**Screening of crystals of space group Pmmn that contain tin for a wanted volume per atom**

Calculations with PBEsol in VASP are made for one candidate at a time, to find which of 13 crystals of space group Pmmn that contain tin has a volume per atom of 22.1 Å³ within 0.3 Å³.

The mean atomic mass of each candidate is already known and is listed below.

```
candidate  mean atomic mass (u)
CuAg2Sn                      99
Cu2AuSn                     111
Cu2AgSn                      88
Cu3Sn                        77
MgSnO2                       44
ZnSnO2                       54
Ni3Sn                        74
InPtSn                      143
NiAg5Sn2                    104
Ag3Sn                       111
Cu2SnBi                     114
Ag2AuSn                     133
SnPbCl2O                     83
```

For crystals of space group Pmmn that contain tin, a higher mean atomic mass has mostly been found together with a larger volume per atom. The next candidate is chosen on this basis.

The search starts with CuAg2Sn, giving 16.8 Å³. Too low a value is obtained, so the search moves to a higher mean atomic mass. For InPtSn, with 143 u, the result is 21.9 Å³. The target value of 22.1 Å³ is reached with this crystal, after two runs in total.